### Finding the strain along [0001] under uniaxial stress that gives In2AsP (R3m) a chosen transverse strain

Suppose we need the transverse strain of In2AsP (R3m) to be 0.10 %, within 0.02 %. We find the strain along [0001] under uniaxial stress that achieves this by calculating with PBE in VASP 6.6.1 at one setting after another. Keep in mind that the search is limited to the settings -1, -0.5, +0.5 and +1 %, because runs can only be carried out at these.

To start, we try +0.5 %, which gives -0.11 %. The result so far is too low. Since a crystal that is stretched in one direction usually shrinks across it, the next setting should lie on the side that corrects this, so we ran -0.5 %, which gave 0.11 %. This meets the target within the tolerance, and the search stops here. All together, two runs were made. To reach 0.10 % exactly, one would need about -0.455 %, as interpolation between the runs shows.